Candidate search for a specified minimum direct gap among crystals that contain fluorine

Among 14 crystals that contain fluorine, a crystal with a minimum direct gap of 7.728 eV, within 0.300 eV, was sought. Candidates were calculated one after another using PBE+D3(BJ) in VASP 6.6.1. The geometries had been relaxed with a different method, PBEsol, prior to these calculations.

The candidates and their known mean atomic mass were as follows.

| candidate | mean atomic mass (u) |
|---|---|
| CsRbPb2F6 (P4/mmm) | 74.7 |
| BaIF (P4/nmm) | 94.4 |
| SrCdSbF (P4/nmm) | 85.2 |
| CaF2 (Pmc2_1) | 26.0 |
| KF (rock salt) | 29.0 |
| SrCa2F6 (P-3m1) | 31.3 |
| RbCOF3 (P2_1/c) | 28.4 |
| BaZnAsF (P4/nmm) | 74.2 |
| LiAgF4 (P2_1/c) | 31.8 |
| CaF2 (fluorite) | 26.0 |
| LiCd5O3F5 (R3m) | 50.9 |
| RbSeCF3 (P2_1/c) | 38.9 |
| AlF3 (R-3c) | 21.0 |
| RbLiF2 (C2/c) | 32.6 |

For crystals that contain fluorine, earlier results indicated that minimum direct gap mostly fell as mean atomic mass rose, with a higher mean atomic mass giving a smaller minimum direct gap. Candidates were chosen accordingly.

For the first candidate, RbCOF3, the calculated minimum direct gap was 6.416 eV. The value was too low. The search moved to a lower mean atomic mass with AlF3 (21.0 u), which gave 7.818 eV. This crystal was accepted as the one sought, which ended the search.